# Setting the mean nearest-neighbour distance of InP (zinc blende) by biaxial strain in the (001) plane

The aim is to find the biaxial strain in the (001) plane at which InP (zinc blende) has a mean nearest-neighbour distance of 2.5503 Å to within 0.0010 Å, using Vashishta in LAMMPS. We can carry out calculations at -1.2, 0, +1.2 and +2.4 %, and at no other settings.

At 0 % the result is 2.5411 Å. At this stage the value is too low. Given that stretching a crystal usually moves its atoms apart, the next setting is +2.4 %, at 2.5595 Å. The last two points, joined by a straight line, meet the target at about +1.2 %. We used +1.2 %, the nearest setting, which gives 2.5502 Å. That meets the tolerance, and the search finishes after three runs.